Target volume per atom: a search over crystals of space group P-4m2

The aim is to find, among 8 crystals of space group P-4m2, one with a volume per atom of 20.952 Å³ (tolerance 0.600 Å³). Each candidate is calculated in turn with PBEsol+D3(BJ) in GPAW.

Known values of the mean atomic mass for the candidates:

```
candidate  mean atomic mass (u)
B2AsN                      27.6
In2AsP                     83.9
InAuSb2                   138.8
ZnCdTe2                   108.2
AlInP2                     50.9
GaBP2                      35.6
Cd2TeSe                   107.8
GaAlAs2                    61.6
```

Earlier results show that, for crystals of space group P-4m2, the volume per atom is mostly larger when the mean atomic mass is higher. This guides which candidate comes next. The search begins with GaAlAs2, at 22.379 Å³. Too high. Next is AlInP2, with the lower mean atomic mass of 50.9 u, giving 22.161 Å³. Since the value is too high, we pick GaBP2 with its lower mean atomic mass (35.6 u) and obtain 15.379 Å³. The search ends without a match. The results so far and the search rule put the wanted mean atomic mass between 35.6 u and 50.9 u, and no untried candidate falls in that range. The closest result was that of AlInP2, at 22.161 Å³.